The study seeks the biaxial strain in the (0001) plane at which MnFe2 (CdI2 type) has an in-plane stress of 4.242 GPa, within 0.400 GPa. We run MEAM in LAMMPS 22 Jul 2025 to find it. Runs are available at -1.5, -0.75, +0.75 and +1.5 % and at no other setting.

We start at -0.75 % and obtain -2.260 GPa. The value so far is too low. Since more stretching needs more tensile stress, the search moves to +0.75 %, which gives 2.157 GPa. A straight line through the two latest points meets the target near +1.46 %. At +1.5 %, the closest available setting, we obtain 4.192 GPa. This is within the tolerance, so the search ends.